Calculations with LAK in VASP 6.6.1, done one candidate at a time, were used to find which of 11 crystals of space group P3m1 has a band gap of 2.1 eV, within 0.1 eV. Earlier calculations give the following formation energies for the candidates:

\begin{tabular}{lr}
\hline
candidate & formation energy (eV/atom) \\
\hline
Al3AsN2 & -0.78 \\
SiC3 & 0.44 \\
BaTiTe3 & -0.86 \\
Si5Sn3 & 0.28 \\
ZnSiN2 & -0.61 \\
HfSi2C3 & 0.16 \\
ScInO3 & -2.81 \\
YScAlN3 & -1.59 \\
Ge2Pb3C & 0.76 \\
AlWAsC & 0.34 \\
ScBiO3 & -2.39 \\
\hline
\end{tabular}

Among crystals of space group P3m1, a higher formation energy has mostly gone with a smaller band gap in earlier results, so the search uses that.

1. The first run, for Ge2Pb3C, gives 0.0 eV.
2. Since the value is too low, a lower formation energy is needed. YScAlN3, with -1.59 eV/atom, gives 1.0 eV.
3. Below target, so the next candidate has a lower formation energy: ScInO3 at -2.81 eV/atom. It gives 2.8 eV.
4. A straight line through the last two results puts the target at a formation energy of about -2.34 eV/atom. The closest remaining candidate is ScBiO3 (-2.39 eV/atom), which gives 2.1 eV.

This crystal meets the target within the tolerance. Total: four runs.